## A chosen Debye temperature sought among crystals that contain cadmium

Calculations with SevenNet-l3i5 in SevenNet 0.13.0 were used to find, among 10 crystals that contain cadmium, one whose Debye temperature is 185.43 K, within 10.00 K. One candidate was calculated at a time. The candidates are listed below together with their mean atomic mass, known from before.

| candidate | mean atomic mass (u) |
|---|---|
| CaCdGeP2 (P6_3mc) | 57.4 |
| Mg6CdHgF16 (C2/m) | 31.8 |
| Zn3CdO4 (P-43m) | 46.6 |
| Ti2MnCdO6 (R-3) | 35.9 |
| Cd4TeSe3 (P3m1) | 101.8 |
| MgZn2Cd2HgO6 (Cm) | 56.4 |
| ZnCd2Te3 (I-4m2) | 112.2 |
| CdSnAs2 (I-42d) | 95.2 |
| CaCdF4 (C2/m) | 38.1 |
| Cd2Si2Sb3As (C2) | 90.1 |

Among crystals that contain cadmium, earlier results indicate that the Debye temperature is mostly lower where the mean atomic mass is higher. This served as a guide in the search. First, Ti2MnCdO6 was calculated, with a result of 455.32 K. The result exceeded the target, and ZnCd2Te3, whose mean atomic mass was 112.2 u, was chosen for its higher mean atomic mass. It gave 165.30 K. By a linear estimate through the last two results, the target lies at a mean atomic mass of about 106.9 u. Among the remaining candidates, Cd4TeSe3 is closest, at 101.8 u, and gave 160.88 K. The result for Cd4TeSe3 moved away from the target, against the rule of thumb, so the mean atomic mass is not all that counts. The search was continued. To bring the result up, CdSnAs2 was taken next, as its mean atomic mass of 95.2 u is lower. It gave 188.49 K. The tolerance is met, so this is the crystal that was being looked for.